The search covers 10 crystals of four elements. The goal is a bulk modulus of 21.17 GPa, within 5.00 GPa. One by one, candidates get a PBE calculation in VASP. Earlier calculations give the volume per atom of each candidate. The table lists them.

| candidate | structure | volume per atom (Å³) |
|---|---|---|
| AlGaCu2O4 | P-3m1 | 10.8 |
| Sr2ZrHfO6 | P4/mmm | 14.4 |
| CsPbBr2Cl | P4/mmm | 41.6 |
| Mg2ZrHfO6 | P4/mmm | 13.7 |
| CdHgSeS | Pmm2 | 28.4 |
| Mg6Te3Se2S | P-62m | 23.3 |
| MgAlInO4 | R3m | 11.5 |
| MgZn3Te2S2 | P3m1 | 25.5 |
| Y4TeSeO4 | Cmmm | 18.7 |
| Ca2ZrHfO6 | P4/mmm | 14.0 |

Earlier results give a useful hint, at least for crystals of four elements. The volumes per atom and bulk moduli mostly move in opposite directions. So a candidate with a larger volume per atom likely has a lower bulk modulus.

For MgAlInO4, the first candidate, the bulk modulus is 157.12 GPa. Too high. CdHgSeS has a larger volume per atom, namely 28.4 Å³, so it comes next. It gives 47.48 GPa. To bring the value down, we need a larger volume per atom. CsPbBr2Cl has 41.6 Å³ and gives 19.76 GPa. So the search has found its crystal. It took three runs.